Among 12 bromine-doped crystals that contain chlorine, the search looks for one with a gap between filled and empty levels of 4.98 eV (within 0.20 eV). Each candidate is calculated separately with PBEsol in VASP.

The following table collects the change in volume per atom of the candidates, as found in earlier calculations.

| candidate | crystal structure | defect | change in volume (%) |
|---|---|---|---|
| SrCl2 | Pnnm | Br-doped, cell of 24 atoms | 1.18 |
| Pt2NCl | P-4m2 | Br-doped, cell of 32 atoms | 0.94 |
| SrClF | P4/nmm | Br-doped, cell of 24 atoms | 1.32 |
| Mg4AsCl5 | P-62m | Br-doped, cell of 30 atoms | 1.45 |
| YBi2ClO4 | P4/mmm | Br-doped, cell of 32 atoms | 1.01 |
| Cs2AgSbCl6 | Fm-3m | Br-doped, cell of 30 atoms | 0.79 |
| CsLaAsCl | R3m | Br-doped, cell of 28 atoms | 0.84 |
| CaCl2 | Pnnm | Br-doped, cell of 24 atoms | 1.13 |
| Cs2AgAuCl6 | I4/mmm | Br-doped, cell of 30 atoms | 0.99 |
| NaClO3 | P2_1/m | Br-doped, cell of 30 atoms | 1.52 |
| CrH12IN4Cl2 | C2/m | Br-doped, cell of 40 atoms | 0.87 |
| Cs4ZnCl6 | Im-3m | Br-doped, cell of 33 atoms | 0.81 |

For bromine-doped crystals that contain chlorine, the change in volume per atom and the gap between filled and empty levels have mostly risen together in earlier results. Those with a larger change in volume per atom tend to have a larger gap between filled and empty levels, and this guides the choice. The search starts with Br-doped CsLaAsCl, whose gap between filled and empty levels turns out to be 1.52 eV. The last result is too low, so a crystal with a larger change in volume per atom is next: Br-doped SrClF, whose change in volume per atom is 1.32 %. It gives 5.57 eV. A linear estimate from the last two results places the target near a change in volume per atom of 1.25 %. The closest remaining candidate is Br-doped SrCl2, at 1.18 %. It gives 5.03 eV. The search stops here, since this crystal is the one that was looked for.